### Finding the thickness of a film with (010) faces that gives ZnCdHg2S4 (Cm) a chosen minimum direct gap

The question is at which thickness of a film with (010) faces the minimum direct gap of ZnCdHg2S4 (Cm) reaches 1.11 eV. A tolerance of 0.03 eV is allowed. Calculations with PBE+D4 in CP2K 2026.2 answer it. A separate relaxation with PBE gave the crystal structures. We can run the calculation at 4.1, 6.2, 8.2 and 10.3 Å, and at no other setting.

A run at 8.2 Å comes first. It returns 1.25 eV. This is too high. One run does not show which way to go. A second run at 6.2 Å gives 1.38 eV. Wrong direction. The next run is at 10.3 Å, on the other side. It returns 1.10 eV. This is within the tolerance. The search ends.